## Adjusting the share of Ir replaced by Rh to set the linear thermal expansion coefficient at 300 K of Ir (fcc)

The search concerned Ir (fcc): at which share of Ir replaced by Rh would its linear thermal expansion coefficient at 300 K be 6.8 ×10⁻⁶/K, within 0.1 ×10⁻⁶/K? It was carried out with PBEsol in VASP. No settings other than 0, 25, 50, 75 and 100 % could be used for the runs.

At 0 %, the first calculation yielded 6.1 ×10⁻⁶/K.

The opening run sat at the limit of the available settings and fell short of the target. With every remaining setting lying on one side, 25 % followed and gave 6.4 ×10⁻⁶/K.

A straight line through the two most recent runs met the target at roughly 58 %. Since 50 % was the nearest available setting, it was taken next. It gave 6.8 ×10⁻⁶/K.

This was within the tolerance: 50 % gave 6.8 ×10⁻⁶/K, and the target of 6.8 ×10⁻⁶/K was reached after three runs.